# Tuning the work function of W2Mo (C2/m) by thickness of a film with (100) faces

Calculations with PBE in Quantum ESPRESSO are used to find at which thickness of a film with (100) faces the work function of W2Mo (C2/m) equals 4.12 eV, within 0.01 eV. Calculations are available only at 4.8, 9.5, 14.3 and 19.1 Å.

At 9.5 Å, the first calculation gives 4.05 eV. This is below the target. One run does not show which way to go, so a second run is made at 19.1 Å. It gives 4.02 eV. The last step went the wrong way, so the next run is at 4.8 Å, on the other side. It gives 4.12 eV. Since the value is now within the tolerance, no further runs are needed. The search took three runs in all.